### A target shear modulus among crystals of space group P3m1 that contain nitrogen

Which of 10 crystals of space group P3m1 that contain nitrogen has a shear modulus of 60 GPa, within 3 GPa? We calculate the shear modulus for one candidate at a time, using PBEsol in CP2K 2026.2. Earlier calculations give the mean nearest-neighbour distance of each candidate. The table below lists these values.

```json
[
  {"candidate": "ZnSnN2", "mean nearest-neighbour distance (Å)": 2.059},
  {"candidate": "ZnSiN2", "mean nearest-neighbour distance (Å)": 1.784},
  {"candidate": "Al2GaN3", "mean nearest-neighbour distance (Å)": 1.908},
  {"candidate": "YInN2", "mean nearest-neighbour distance (Å)": 2.200},
  {"candidate": "WMoN2", "mean nearest-neighbour distance (Å)": 1.981},
  {"candidate": "RuWN2", "mean nearest-neighbour distance (Å)": 2.010},
  {"candidate": "ScInN2", "mean nearest-neighbour distance (Å)": 2.114},
  {"candidate": "CdGeSbN", "mean nearest-neighbour distance (Å)": 2.175},
  {"candidate": "Al2InN3", "mean nearest-neighbour distance (Å)": 1.931},
  {"candidate": "AlWN2", "mean nearest-neighbour distance (Å)": 1.897}
]
```

Earlier results for crystals of space group P3m1 that contain nitrogen show that those with a larger mean nearest-neighbour distance mostly have a lower shear modulus. We use this to guide the choice.

Our first calculation is for Al2InN3. The shear modulus is 83 GPa. The value is above the target. We therefore choose RuWN2, which has a larger mean nearest-neighbour distance of 2.010 Å, and obtain 87 GPa. For RuWN2 the value went the wrong way, although the rule of thumb said otherwise. The mean nearest-neighbour distance alone does not decide the outcome, and we continue. We are above the target, so the next crystal should have a larger mean nearest-neighbour distance. ScInN2 fits, with 2.114 Å, and gives 47 GPa. The last two results define a straight line. It reaches the target at a mean nearest-neighbour distance of roughly 2.080 Å, so we take ZnSnN2, with 2.059 Å. The result is 60 GPa. This crystal meets the target of 60 GPa. The search took four runs.